Question: which of 10 crystals that contain oxygen reaches a mean nearest-neighbour distance of 2.01 Å, within 0.01 Å? Candidates are taken one by one and calculated with MACE-MPA-0 in MACE. We already have the mean atomic mass for all candidates, as listed here.

| candidate | structure | mean atomic mass (u) |
|---|---|---|
| SrCaPb2O6 | I-42m | 64 |
| Ba2Sn2SO5 | Pmmm | 62 |
| ZnGa2O4 | spinel | 38 |
| SrPbO2 | P-3m1 | 82 |
| Ti2Sn3O10 | Cmmm | 41 |
| TaNbAl2O8 | C2/m | 38 |
| TaVO4 | P2_1 | 49 |
| Y2ScGaO6 | R3 | 39 |
| Al5CuO8 | Pmna | 23 |
| Zr4TiSn3O16 | Pmm2 | 43 |

To choose among the candidates, we use what earlier results show for crystals that contain oxygen: a higher mean atomic mass mostly comes with a larger mean nearest-neighbour distance.

For Al5CuO8, the first candidate, the result is 1.86 Å. The result is too low. We move to a crystal with a higher mean atomic mass, ZnGa2O4 (38 u), which gives 2.01 Å. So this crystal meets the target 2.01 Å, and no further candidates need to be checked.